The aim is to find the biaxial strain in the (10-10) plane at which HfSiGe4N8 (R3m) attains a band gap of 2.34 eV, to within 0.02 eV. Calculations with r2SCAN in VASP 6.6.1 provide the answer. We restrict the runs to -1.6, -0.8, 0, +0.8 and +1.6 %, and no intermediate settings are computed.

The first run, at +0.8 %, gives 2.22 eV. We need a second point to find the direction, as the result is too low. At −0.8 %, the calculation yields 2.43 eV. A linear estimate places the target at about −0.11 %. Taking the nearest available setting, 0 %, we obtain 2.35 eV. With this result inside the tolerance, the search concludes.